Among 11 point defects in crystals that contain cadmium, we want one whose change in volume per atom comes to -0.886 %, within 0.200 %. The calculations use HISS in the unnamed code, one candidate at a time. The table below lists the distance to the site's neighbours for each candidate, taken from earlier calculations.

| candidate | crystal structure | defect | mean distance to neighbours (Å) |
|---|---|---|---|
| CdO | rock salt | Cu-doped, cell of 32 atoms | 2.22 |
| CdSe | rock salt | S-doped, cell of 54 atoms | 2.77 |
| In2CdO4 | spinel | 25% Ga | 2.03 |
| CdSiP2 | I-42d | Mo-doped, cell of 40 atoms | 2.39 |
| CdHg2Se2S | Cmc2_1 | Te-doped, cell of 36 atoms | 2.77 |
| Cd5HgSe5S | R3 | Mg-doped, cell of 24 atoms | 2.56 |
| CdTe | wurtzite | Ga-doped, cell of 36 atoms | 2.81 |
| CdS | rock salt | Gd-doped, cell of 32 atoms | 2.76 |
| CdSnAs2 | I-42d | In-doped, cell of 32 atoms | 2.61 |
| In4CdP4S | R3m | Ge-doped, cell of 40 atoms | 2.42 |
| CdAg2SnSe2S2 | Fmm2 | O-doped, cell of 32 atoms | 2.27 |

Here is a helpful pattern from earlier results: among point defects in crystals that contain cadmium, the distance to the site's neighbours and the change in volume per atom mostly rise together. So we let the distance to the site's neighbours guide our choice. For Gd-doped CdS, the first one we try, the change in volume per atom is 1.702 %. The value is above the target. We move to a smaller distance to the site's neighbours and pick Mo-doped CdSiP2, with 2.39 Å, which gives -0.862 %. This crystal meets the target of -0.886 %, so no more candidates need to be checked. In total the search took two runs.